Search over biaxial strain in the (001) plane for a target density in NbP (I4_1md)

We search for the biaxial strain in the (001) plane at which the density of NbP (I4_1md) reaches 6.37 g/cm³ within 0.01 g/cm³, computing each run with PBE in GPAW. The setup permits runs at -2, -1, 0, +1 and +2 %. No intermediate or further settings enter the calculation.

Starting at 0 %, we find 6.44 g/cm³. So far the value is too high. We know that stretching a crystal usually lowers its density. The next run therefore uses +2 % and returns 6.30 g/cm³. Drawing a straight line through the last two results, we expect the target at about +1.0 %. The run at +1 %, the nearest setting, yields 6.37 g/cm³. With this result inside the tolerance around the target of 6.37 g/cm³, the search concludes after three runs.